### Which strain along [010] under uniaxial stress gives TaW3Mo2 (Cm) the wanted mean nearest-neighbour distance

For TaW3Mo2 (Cm), we vary the strain along [010] under uniaxial stress and calculate the mean nearest-neighbour distance with PBEsol in VASP until it meets 2.706 Å, within 0.002 Å. Our setup supports runs at -3, -2, -1 and 0 % only.

A first run at 0 % returns 2.728 Å.

The value so far is too high. Since stretching a crystal usually moves its atoms apart, the search moves to −1 %, which gives 2.721 Å.

A straight line through the two latest results meets the target near −3.1 %, so the next run uses −3 % and returns 2.690 Å.

From a linear estimate on the last two points, the target lies at about −2.0 %. The run at the nearest setting, −2 %, gives 2.705 Å.

With the result inside the tolerance around the target of 2.706 Å, the search finishes after four runs.